Of 10 crystals that contain chromium, one is sought whose net spin moment per atom comes to 0.48 μB, within 0.02 μB. Each candidate is calculated in turn with AM05 in SIESTA. Relaxation of the crystal structures was done first, with PBEsol.

The table gives the density of states near the Fermi level of the candidates, known from earlier calculations.

```
candidate	structure	DOS within 0.2 eV of the Fermi level (states/eV per atom)
La2CrO4	I4/mmm	0.4
CrAgTe2	P-3m1	0.3
ZrHfCrN3	P3m1	0.3
TiCr2S4	C2/m	0.5
CrAuTe2	P-3m1	0.4
HfTaCrN3	Imm2	0.4
NbCrO4	I-4m2	0.1
HfCr2CN2	I4/mmm	0.7
CrCo2Si	Heusler	0.6
CrCuTe2	P-3m1	0.3
```

For crystals that contain chromium, earlier results link a higher density of states near the Fermi level to a larger net spin moment per atom in most cases. The choice of the next candidate follows this trend. Starting with HfCr2CN2, the result is 0.80 μB. The value is too high. With a lower density of states near the Fermi level of 0.5 states/eV per atom, TiCr2S4 is next and gives 0.84 μB. Against the rule of thumb, TiCr2S4 moved the result away from the target. The density of states near the Fermi level alone does not decide the outcome. Since the value lies above the target, CrAgTe2 is chosen next for its lower density of states near the Fermi level of 0.3 states/eV per atom. It yields 0.78 μB. The result is too high. A crystal with a lower density of states near the Fermi level follows, NbCrO4 at 0.1 states/eV per atom, and gives 0.49 μB. The result lies within the tolerance, so this crystal is the one sought. The search took four runs.